At which biaxial strain in the (001) plane does the maximum atomic spin moment of BaFe2PbO6 (P4/mmm) reach 2.830 μB, within 0.006 μB? Calculations with RPBE in GPAW answer this. The crystal structures used here were relaxed beforehand with PBEsol. Results can be obtained at -2.4, -1.6, -0.8 and 0 % only.

A first calculation at 0 % yields 2.944 μB. The first run used a setting at one end of the range. Its value was too high. Only settings on one side remain. The next run uses -1.6 %. It gives 2.889 μB. The direction was right, but the step was too small. The next run is at -2.4 % and gives 2.831 μB. The result is close enough to the target. No further runs are needed.